## Which of the crystals that contain titanium has the density of states near the Fermi level we are after?

In this exercise, we search 10 crystals that contain titanium for one with a density of states near the Fermi level of 1.2 states/eV per atom, to within 0.1 states/eV per atom. Each candidate is calculated separately with PBEsol in VASP 6.6.1.

The table below lists the mean nearest-neighbour distance for each candidate, taken from earlier calculations.

| candidate | mean nearest-neighbour distance (Å) |
|---|---|
| HfTiNb2N4 (P2/m) | 2.1605 |
| Ti3Cu2W (P4/mmm) | 2.6507 |
| Hf2TiNbSi4 (Pmmm) | 2.6197 |
| Zr4TiN5 (R-3m) | 2.2351 |
| LaTiO3 (P3m1) | 2.1483 |
| Ti4V2CN (P-3m1) | 2.2513 |
| Hf3Ti2N5 (I4/mmm) | 2.1709 |
| HfTi5Si4 (P4/m) | 2.5137 |
| TiNi2Sb (P6_3/mmc) | 2.5015 |
| ZrTi2NbN4 (P2/m) | 2.1417 |

For crystals that contain titanium, a larger mean nearest-neighbour distance mostly goes with a higher density of states near the Fermi level, according to earlier results. This helps us decide which candidate to try. Our first run is for ZrTi2NbN4, which gives 0.4 states/eV per atom. The result is below the target. We therefore pick a crystal with a larger mean nearest-neighbour distance, Ti3Cu2W (2.6507 Å), and get 1.2 states/eV per atom. We are within the tolerance now, so the search stops here with this crystal after two runs.